# Tuning the uniaxial stress of AlN (rock salt) by strain along [001] under uniaxial stress

We looked for the strain along [001] under uniaxial stress at which the uniaxial stress of AlN (rock salt) comes to -6.4 GPa, allowing a tolerance of 0.6 GPa. Each run used PBEsol in ABINIT. Calculations are available only at the following settings: -1.5, -0.75, +0.75 and +1.5 %.

The search begins at +1.5 %, which gives 5.2 GPa. The value so far is too high. Since more stretching needs more tensile stress, the next setting to try is -0.75 %, which gives -3.0 GPa. A straight line through the last two runs reaches the target at about -1.68 %. The nearest available setting is -1.5 %, which gives -6.2 GPa. The search is finished: the result lies within the tolerance, reached in three runs.

The following table gathers the runs described above, listed in the sequence in which they were made.

\begin{tabular}{lr}
\hline
strain (\%) & uniaxial stress (GPa) \\
\hline
1.5 & 5.2 \\
-0.75 & -3.0 \\
-1.5 & -6.2 \\
\hline
\end{tabular}